This run series determines the share of Pb replaced by Ge at which the density of BaPb3 (R-3m) reaches 9.083 g/cm³, within 0.200 g/cm³. Each run is a PBE calculation in VASP 6.6.1. Only the settings 0, 22.2, 66.7, 77.8 and 100 % are available for runs.

The starting setting is 66.7 %. The calculated value there is 7.048 g/cm³. Since the value is too low, the setting has to change. Which way to change it is unknown after one run. The run at 100 % gives 5.756 g/cm³. Fitting a straight line to the last two runs gives an estimate of 14 %. The run is made at 22.2 %, the nearest available setting. The result is 8.409 g/cm³. A linear estimate from the last two runs puts the target near 2 %. The closest setting that can be used is 0 %. It gives 9.042 g/cm³. The result matches the target of 9.083 g/cm³ within the tolerance. No further runs are needed.